# Search over the pressure for a target change in volume per atom of TiTaNb2N4 (P4/mmm)

To locate the pressure giving a change in volume per atom of -1.3 % (within 0.1 %) for TiTaNb2N4 (P4/mmm), a series of PBEsol calculations was run in GPAW 26.7.0. The grid of settings comprised 1.5, 3, 4.5 and 6 GPa only.

The initial setting was 1.5 GPa, giving -0.4 %. Since the result from the extreme setting used first was too high, all remaining candidates lay on one side of it. The run with 3 GPa followed and yielded -0.9 %. According to a linear estimate based on the last two runs, the target lay at about 4.2 GPa. The next run was therefore made at 4.5 GPa, giving -1.3 %. With this result inside the tolerance, the search ended.